The question is at which biaxial strain in the (001) plane the minimum direct gap of K2Se (antifluorite) reaches 2.020 eV, within 0.009 eV. I answer it with PBEsol+SOC calculations in GPAW 26.7.0. Before these calculations, PBEsol serves to relax the crystal structures. Keep in mind that the setup allows -1.5, 0, +1.5 and +3 % and nothing else.

I start at 0 % and get 2.163 eV. The value lies above the target. To find the direction, I add a run at +1.5 %, which gives 2.095 eV. Going by a straight line through the last two points, the target lies at about +3.2 %. So I take +3 %, the nearest setting, which gives 2.024 eV. That is within the tolerance, and the search stops here.